# Screening crystals that contain lithium for a given band gap

Which of these 10 crystals that contain lithium comes to a band gap of 0.842 eV, within 0.200 eV? Each is calculated in turn with r2SCAN using VASP. For each candidate, the formation energy is already known from previous calculations:

| candidate | formation energy (eV/atom) |
|---|---|
| KLi3Br4 (Pm-3m) | -1.775 |
| Li4GeCO6 (C2) | -2.031 |
| LiAuSb (P-43m) | -0.268 |
| LiCdAg2 (Heusler) | -0.163 |
| LiIn5Se8 (F-43m) | -0.785 |
| NaLi4ReO6 (C2) | -2.089 |
| Li6BiAs (P4/mmm) | -0.681 |
| Li2AlAg (Heusler) | -0.116 |
| LiSbS3 (R3c) | -0.470 |
| Ca2LiReO6 (Fm-3m) | -2.458 |

The choice of candidate follows a pattern seen earlier for crystals that contain lithium. Where the formation energy is higher, the band gap is mostly smaller.

First comes Ca2LiReO6, whose band gap is 1.857 eV. The last value is too high. A higher formation energy points to Li4GeCO6, at -2.031 eV/atom, which gives 4.991 eV. The result for Li4GeCO6 moved away from the target, against the rule of thumb. So the formation energy is not all that counts, and the search continues. To lower the result, we choose Li2AlAg, whose formation energy of -0.116 eV/atom is higher. The calculation gives 0.000 eV. A straight line through the last two results puts the target at a formation energy of about -0.439 eV/atom. Of the remaining candidates, LiSbS3 comes nearest, with -0.470 eV/atom, and it gives 0.700 eV. This crystal is therefore the one sought, and the search ends after four runs.